# Screening crystals of space group I-42m by density

Which of 13 crystals of space group I-42m reaches a density of 5.45 g/cm³, within 0.09 g/cm³, is settled by calculation. With PET-OMat-S in UPET, the candidates are treated one at a time. What we know in advance is the mean atomic mass of each candidate, shown in the table below.

| candidate | mean atomic mass (u) |
|---|---|
| HfTi3S8 | 48.2 |
| Cu3SbSe4 | 78.5 |
| CdAu2GeTe4 | 136.2 |
| Li3VO4 | 17.0 |
| ScTi2AgO6 | 34.5 |
| GaIn3Se4 | 91.3 |
| Mn2GaAgSe4 | 75.4 |
| Al4As3P | 45.5 |
| Al3GaSb4 | 79.7 |
| La2CrO6 | 47.3 |
| Cu2HgSnS4 | 71.8 |
| SiGe2C5 | 29.2 |
| MgZnCd2Te4 | 103.1 |

Within crystals of space group I-42m, earlier results show a higher mean atomic mass mostly paired with a higher density, and this is what guides the choice here.

The search starts with HfTi3S8. Its density is 4.17 g/cm³. The value falls short, so we pick GaIn3Se4, whose mean atomic mass is higher at 91.3 u. It yields 5.43 g/cm³. Since the result is within the tolerance, the search has found its crystal.